# Finding a crystal with a target change in volume per atom among chlorine-doped crystals that contain selenium

Here the search runs over crystals, not settings: 10 chlorine-doped crystals that contain selenium, each calculated in turn with r2SCAN+D3(BJ) in the unnamed code, until one has a change in volume per atom of 0.257 % within 0.030 %. Earlier calculations give the distance to the site's neighbours of each candidate:

```
candidate   crystal structure                      defect  mean distance to neighbours (Å)
In2Ag2Se3S                 C2  Cl-doped, cell of 32 atoms                             2.80
HfSn2SeS5                P3m1  Cl-doped, cell of 36 atoms                             2.74
MoSeS                   P-6m2  Cl-doped, cell of 24 atoms                             2.49
SnSeS                    P3m1  Cl-doped, cell of 36 atoms                             2.77
Cu2ZnSnSe4                I-4  Cl-doped, cell of 40 atoms                             2.59
Bi4Se3                   R-3m  Cl-doped, cell of 28 atoms                             2.94
WMoSe2S2                   Pm  Cl-doped, cell of 24 atoms                             2.51
TaSe2                P6_3/mmc  Cl-doped, cell of 36 atoms                             2.65
BiSb3Te5Se                R3m  Cl-doped, cell of 40 atoms                             2.98
Pt5Te2Se8                P3m1  Cl-doped, cell of 60 atoms                             2.59
```

We can use a trend from earlier results: in chlorine-doped crystals that contain selenium, a larger distance to the site's neighbours usually comes with a larger change in volume per atom. We start with Cl-doped Bi4Se3. Its change in volume per atom comes out as 0.636 %. To come down, we choose Cl-doped In2Ag2Se3S, whose distance to the site's neighbours is smaller, at 2.80 Å. Its result is 2.152 %. Cl-doped In2Ag2Se3S does not follow the rule of thumb, since its result is further from the target. So distance to the site's neighbours is only a rough guide, and the search continues. To come down, we choose Cl-doped MoSeS, whose distance to the site's neighbours is smaller, at 2.49 Å. Its result is -1.262 %. Draw a straight line through the last two results: it reaches the target at a distance to the site's neighbours of about 2.63 Å. Among those left, Cl-doped TaSe2 with 2.65 Å is nearest. Its result is 0.240 %. That is close enough to the target of 0.257 %, so this crystal is the answer.